I want to know at what biaxial strain in the (100) plane the volume per atom of In6As5P (Cm) comes to 26.77 Å³, within 0.06 Å³, and I determine this from r2SCAN calculations run in the unnamed code. My runs are limited to -4.5, -3, -1.5 and 0 %.

My first setting was 0 %, which gives 28.02 Å³.

The value so far is too high. Since stretching a crystal usually gives it more volume, I moved to -3 %, which gave 27.20 Å³.

From the last two runs, a linear estimate points to about -4.6 %, so I chose -4.5 % as the nearest available setting. It gives 26.76 Å³.

This value is acceptable, and I stopped the search.